# Finding the biaxial strain in the (10-10) plane that gives AlN (P6_3/mmc) a chosen strain normal to the plane

For AlN (P6_3/mmc), the task is to find the biaxial strain in the (10-10) plane at which the strain normal to the plane equals −1.4 % to within 0.1 %. The runs below are SevenNet-l3i5 calculations done in SevenNet. Keep in mind that the settings are fixed in advance. Only -1.5, -0.75, +0.75 and +1.5 % can be used.

The search begins with a run at −0.75 %, which gives 0.7 %.
At this point the value is too high. It is known that a crystal that is stretched in a plane usually gets thinner across it, so the search moves to +1.5 %. The result there is −1.4 %.
This meets the tolerance, and the search finishes.